# The effective electron mass of crystals of three elements and the search for a wanted value

This section searches 11 crystals of three elements for one with an effective electron mass of 0.53 mₑ, to within 0.03 mₑ. Candidates are calculated one at a time with r2SCAN in the unnamed plane-wave code. The following table collects the minimum direct gap of every candidate, taken from earlier calculations.

```
candidate              minimum direct gap (eV)
Y3In2N5 (R-3m)                            2.08
In2SiF6 (Fm-3m)                           4.08
LuAlO3 (R32)                              4.99
NaLiO2 (P3m1)                             2.55
NaMgBi (P4/nmm)                           0.75
Cs2Ge2O3 (R-3m)                           1.45
Y3AlN4 (Pm)                               2.21
In5BP6 (Cm)                               0.91
Cd2PbSe3 (P3m1)                           1.39
La3Au3As4 (I-43d)                         0.79
HfPtSi (half-Heusler)                     2.47
```

Earlier results suggest a useful rule for crystals of three elements: where the minimum direct gap is larger, the effective electron mass is mostly larger as well. The search followed this rule in choosing candidates.

Starting with NaMgBi, the calculated effective electron mass is 0.07 mₑ. Since the result lies below the target, the next candidate should have a larger minimum direct gap. This is NaLiO2, with 2.55 eV, and its calculation gives 0.77 mₑ. The last two results define a straight line that reaches the target at a minimum direct gap of about 1.93 eV. Of the candidates not yet calculated, Y3In2N5 (2.08 eV) is closest, and its result is 0.52 mₑ. This crystal therefore meets the target of 0.53 mₑ, and no further candidates need to be examined.